Among 14 crystals that contain boron, we want one with an effective hole mass of 0.345 mₑ, accepting a deviation of up to 0.020 mₑ. The candidates are run one by one with HSE06 in VASP.

For each candidate, the minimum direct gap is known from previous calculations, as listed below.

```
candidate        minimum direct gap (eV)
Al3BP4 (Amm2)                        1.8
In2BP3 (Imm2)                        1.3
CuBSe2 (I-42d)                       2.4
B8SbAsP6 (Amm2)                      1.8
InAg2BS4 (I-4)                       2.4
GaBN2 (P-4m2)                        4.9
AlAg2BSe4 (I-4)                      2.4
Na2AlBSe4 (I-4)                      3.7
Ga2BP3 (Imm2)                        1.9
InBN2 (R3m)                          2.1
SrB2C2 (I4/mcm)                      1.4
Ga2BAs2P (Imm2)                      1.4
GaBN2 (R3m)                          4.9
BP (wurtzite)                        3.6
```

For crystals that contain boron, previous results suggest that the minimum direct gap and the effective hole mass tend to rise together: a larger minimum direct gap mostly means a larger effective hole mass. The search makes use of this. Our first calculation was for Ga2BAs2P. Its effective hole mass is 0.205 mₑ. The result is below the target, which points to a crystal with a larger minimum direct gap. Next is CuBSe2 (2.4 eV), giving 0.393 mₑ. Drawing a straight line through the last two results, we expect the target at a minimum direct gap of roughly 2.1 eV. InBN2, with 2.1 eV, is the nearest remaining candidate and gives 0.441 mₑ. For InBN2 the value went the wrong way, which shows that the minimum direct gap alone does not decide the outcome. Since the value is too high, we picked Al3BP4, which has a smaller minimum direct gap of 1.8 eV. The result is 0.337 mₑ. This is within the tolerance, so this crystal is the one sought.